For 9 crystals that contain cadmium, the mean nearest-neighbour distance is computed candidate by candidate with HSE06 in the unnamed plane-wave code until one reaches 2.490 Å within 0.040 Å. The mean atomic mass of each candidate is known beforehand and listed below.

```json
[
  {"candidate": "CdSnO3", "structure": "R-3", "mean atomic mass (u)": 55.8},
  {"candidate": "Al3GaCd4As4S4", "structure": "R3m", "mean atomic mass (u)": 64.3},
  {"candidate": "Cd5Te2Se3", "structure": "R3m", "mean atomic mass (u)": 105.4},
  {"candidate": "CdO2", "structure": "Pa-3", "mean atomic mass (u)": 48.1},
  {"candidate": "CdHgC2N4", "structure": "R-3m", "mean atomic mass (u)": 49.1},
  {"candidate": "CdTe", "structure": "R3m", "mean atomic mass (u)": 120.0},
  {"candidate": "AlGa2Cd3Bi3Te3", "structure": "Cm", "mean atomic mass (u)": 126.1},
  {"candidate": "AlCdSbTe", "structure": "R3m", "mean atomic mass (u)": 97.2},
  {"candidate": "MgCdSe2", "structure": "P-3m1", "mean atomic mass (u)": 73.7}
]
```

Candidates are ordered using a trend found earlier for crystals that contain cadmium, in which a higher mean atomic mass mostly goes with a larger mean nearest-neighbour distance.

The search starts with MgCdSe2: 2.789 Å. The next candidate, CdSnO3, has a lower mean atomic mass of 55.8 u, chosen because the last result was too high. Its result is 2.082 Å. Linear estimate: mean atomic mass of about 66.1 u. Among the remaining candidates, Al3GaCd4As4S4 (64.3 u) is nearest and yields 2.406 Å. Over three runs, the search yields no match. A mean atomic mass between 64.3 u and 73.7 u is indicated for the sought crystal by the data obtained and by the search rule. Among the untried candidates, none lies within these bounds. Al3GaCd4As4S4 gives the closest result, 2.406 Å.